Using r2SCAN+D3(BJ) in VASP, we look for the share of Sn replaced by Sb that gives SnO (P4/nmm) a lattice parameter c of 4.64 Å, within 0.01 Å. Calculations are available only at the following settings: 0, 6.25, 12.5 and 25 %.

A first calculation at 6.25 % yields 4.68 Å. Since the value is too high and a single run gives no direction, a further run follows at 25 %. It gives 4.58 Å. A straight line through the last two runs reaches the target at about 13.8 %. The nearest setting available is 12.5 %, which gives 4.64 Å. The result meets the target of 4.64 Å within the tolerance, which ends the search after three runs.

Taken together, the runs just described form the sequence shown in the table below.

| share replaced (%) | c (Å) |
|---|---|
| 6.25 | 4.68 |
| 25 | 4.58 |
| 12.5 | 4.64 |